### Finding the pressure that gives Mg4Zn3O7 (R-3m) the wanted lattice parameter a

This memo describes a search for the pressure at which Mg4Zn3O7 (R-3m) has a lattice parameter a of 2.9926 Å, within 0.0020 Å. Each run is a calculation with r2SCAN in VASP 6.6.1. Only the settings 0, 2, 4 and 8 GPa can be used for the calculations.

We start at 4 GPa, which gives 2.9720 Å. The value so far is too low. Since pressure usually shortens the lattice parameters, the next run moves to 2 GPa, which gives 2.9824 Å. A straight line through the last two runs reaches the target at about 0.0 GPa. The nearest available setting is 0 GPa, which gives 2.9933 Å. That result is close enough to 2.9926 Å, and the search stops.